**Which of the point defects in crystals that contain silver reaches a target defect formation energy**

The question is which of 8 point defects in crystals that contain silver has a defect formation energy of 0.607 eV, to within 0.070 eV. We answer it with PBEsol calculations in VASP 6.6.1, one candidate at a time.

Earlier calculations report the maximum shift of a host atom of all candidates, and the table below summarises these values.

| candidate | crystal structure | defect | max. shift of a host atom (Å) |
|---|---|---|---|
| Li2AgCl3 | Immm | Cl interstitial, cell of 31 atoms | 1.159 |
| AlAgTeSe | I2_12_12_1 | Ag vacancy, cell of 31 atoms | 0.286 |
| In2Ag9Au | P4/mmm | In-on-Ag antisite (site 2 of 4), cell of 24 atoms | 0.091 |
| Ag6AuPd | P4/mmm | Pd-on-Au antisite, cell of 32 atoms | 0.021 |
| Ag | hcp | Ag vacancy, cell of 35 atoms | 0.028 |
| Al9CuAg2 | P4/mmm | Al vacancy (site 3 of 4), cell of 23 atoms | 0.289 |
| TaNbAg2O6 | R-3 | Ta-on-Nb antisite, cell of 40 atoms | 0.006 |
| Ti3Ag | P6_3/mmc | N interstitial, cell of 25 atoms | 0.044 |

In earlier results for point defects in crystals that contain silver, the defect formation energy is mostly higher where the maximum shift of a host atom is larger. This guides which candidate we examine next.

1. The first candidate, the Ag vacancy in AlAgTeSe, gives 0.703 eV.
2. Being above the target, this points to a crystal with a smaller maximum shift of a host atom, and the N interstitial in Ti3Ag, at 0.044 Å, yields -4.490 eV.
3. The value falls short of the target, and we choose the In-on-Ag antisite in In2Ag9Au, whose maximum shift of a host atom is larger at 0.091 Å. It gives 0.302 eV.

Search terminated without result. From the results so far and the search rule, the sought crystal should have a maximum shift of a host atom between 0.091 Å and 0.286 Å. None of the untried candidates falls in this interval. Closest value obtained: 0.703 eV, for the Ag vacancy in AlAgTeSe.